# Searching crystals that contain zinc for a target Young's modulus

We search 12 crystals that contain zinc for a Young's modulus of 88 GPa, with a tolerance of 5 GPa. Candidates are calculated one by one using PET-OMat-S+D3(BJ) in UPET 0.3.1.

The table below lists the volume per atom of each candidate from earlier calculations.

| candidate | structure | volume per atom (Å³) |
|---|---|---|
| CsZnSb | P-6m2 | 35.8 |
| MgZn2Cd3Hg2Te8 | C2 | 32.8 |
| Zn10TeSe3S6 | P1 | 21.2 |
| ZnCd3Se2S2 | Pmm2 | 25.3 |
| Zn5Te3S2 | R3m | 24.6 |
| Zn3CdO4 | Pmm2 | 13.1 |
| ZnSnN2 | F-43m | 13.7 |
| ZnHg3Se4 | Cm | 27.7 |
| Mg3ZnO4 | R-3m | 9.5 |
| Zn3HgSe4 | Cm | 24.3 |
| Mg3Zn2CdHg2Te8 | C2 | 32.4 |
| ZnHg2Te3 | I-4m2 | 32.7 |

Within crystals that contain zinc, earlier results show that the Young's modulus is mostly lower when the volume per atom is larger. Candidates are chosen with this in mind.

Starting with ZnHg3Se4, we get 38 GPa. This is too low, so the next candidate has a smaller volume per atom: Zn10TeSe3S6, with 21.2 Å³. It gives 79 GPa. The result falls short of the target. We pick a crystal with a smaller volume per atom, Zn3CdO4 at 13.1 Å³, and obtain 91 GPa. The search ends with this crystal, which meets the target after three runs.